Search for a given electron affinity among films that contain bismuth

Among 8 films that contain bismuth, one with an electron affinity of 3.523 eV, within 0.020 eV, was sought. Candidates were calculated one after another with PW91, using GPAW. The crystal structures had been relaxed with PBE before these calculations.

The band gap of each candidate, known from earlier calculations, was as follows.

| candidate | crystal structure | film | band gap (eV) |
|---|---|---|---|
| AlBiO3(100) | C2/m | 11.8 Å | 2.5 |
| Cd2Si2BiAs3(11-20) | – | 8 Å, Bi at the surface | 0.2 |
| InBi(110) | – | 10 Å, Bi at the surface | 0.2 |
| In2BiSb(11-20) | R3m | 7.2 Å | 0.3 |
| SrAuBi(11-20) | P6_3/mmc | 9.8 Å | 0.4 |
| AgBiS2(11-20) | R-3m | 8.1 Å | 1.0 |
| In2BiAs(110) | – | 10 Å, As at the surface | 0.2 |
| Al4Ga6Bi5Sb5(11-20) | – | 9 Å, Bi at the surface | 0.6 |

In earlier results for films that contain bismuth, those with a larger band gap tended to have a smaller electron affinity. Candidates were chosen with this in mind.

The calculation for AlBiO3(100), the starting candidate, gave 3.480 eV. To raise the value, Al4Ga6Bi5Sb5(11-20) was calculated next, its band gap being 0.6 eV and thus smaller. The result was 3.510 eV. The crystal therefore met the requirement, and the search stopped here.